So for TaCrAlC (P-3m1), we're looking for the pressure where the volume per atom comes out at 12.26 Å³, within 0.05 Å³. The runs are MACE-MPA-0, done in MACE. The choices are 0, 5, 10, 15 and 20 GPa. Those are the only settings we can run.

We start at 0 GPa. That gives 13.02 Å³. Our value is too high. Because pressure lowers the volume per atom, the next step is 10 GPa. It gives 12.47 Å³.

Draw a straight line through the last two runs. It hits the target at about 13.8 GPa. The nearest setting we can use is 15 GPa. There we get 12.23 Å³. That is close enough to 12.26 Å³. The search is done after three runs.

This table collects the runs we just went through, in order.

\begin{tabular}{lr}
\hline
pressure (GPa) & volume per atom (Å³) \\
\hline
0 & 13.02 \\
10 & 12.47 \\
15 & 12.23 \\
\hline
\end{tabular}